We ask at which biaxial strain in the plane normal to [001] the pressure of ZnS (zinc blende) reaches -1.8 GPa, within 0.2 GPa, and answer with LDA calculations in the unnamed code. We restrict the search to -3, -2.5, -2, -1.5, -0.5, +1, +2 and +3 %, since these are the only settings at which a run is possible.

At +2 %, our first run yields -1.3 GPa. So far the result is too high. We know that stretching a crystal lowers the pressure in it. This points us to +3 %, and the run there gives -1.9 GPa. The result matches -1.8 GPa within the tolerance, which ends the search. Between the runs, an interpolation places exactly -1.8 GPa at about +2.833 %.